Which of the crystals of space group Pm comes closest to a target minimum direct gap

To find a crystal among 10 crystals of space group Pm with a minimum direct gap of 1.636 eV (within 0.050 eV), I calculated candidates one at a time using r2SCAN in VASP. For the structures themselves, a prior relaxation with PBE was used.

The table lists the known mean atomic mass for each candidate.

| candidate | mean atomic mass (u) |
|---|---|
| AlGaIn2P4 | 56 |
| SiGeSn2O8 | 39 |
| AlGaIn2N4 | 48 |
| SiGe | 50 |
| Al12SbAs9P2 | 49 |
| AlGa2InAs4 | 73 |
| AlGaIn2As4 | 78 |
| Li6MoSiO8 | 18 |
| Pb2TeS | 144 |
| Hf3Ge3N8 | 62 |

Going by earlier results for crystals of space group Pm, those with a higher mean atomic mass mostly have a smaller minimum direct gap. This guides which one to try. A first run on AlGaIn2P4 yields 1.463 eV. To bring the value up, Al12SbAs9P2 is next, as its mean atomic mass is lower (49 u). The result is 1.621 eV. This crystal matches 1.636 eV within tolerance, which ends the search.